Finding the biaxial strain in the (001) plane that gives Al3Ga2In3P8 (Cm) the wanted strain normal to the plane

The aim here is to find the biaxial strain in the (001) plane at which the strain normal to the plane of Al3Ga2In3P8 (Cm) reaches −0.949 %, within 0.100 %. The calculations use PBEsol in VASP 6.6.1. Calculations were possible only at -1.5, -0.75, +0.75 and +1.5 %.

The first run, at −1.5 %, gives 0.990 %. The value so far is too high. Since a crystal that is stretched in a plane usually gets thinner across it, the next setting should lie on the side that corrects this, so we try +0.75 %, which gives −0.477 %. The straight line through the last two points meets the target at roughly +1.47 %. At +1.5 %, the closest available setting, the result is −0.927 %. Since the result now agrees with the target within the tolerance, no further runs are needed.